Strain along [1-100] under uniaxial stress required for a given uniaxial stress of BiSb3Te5Se (R3m)

Target: uniaxial stress of BiSb3Te5Se (R3m) equal to -0.8 GPa ± 0.2 GPa, varying the strain along [1-100] under uniaxial stress. Method: PBE+D3(BJ), run in the unnamed code. Runs can be performed at -3, -1.5, +1.5 and +3 %, and at no other setting.

The search begins at +3 %, where the value obtained is 1.5 GPa.

Present result: too high. Relevant relation: more stretching needs more tensile stress. Next setting: -1.5 %. Result at -1.5 %: -0.8 GPa. The deviation from -0.8 GPa is within the tolerance. The search is complete after two runs.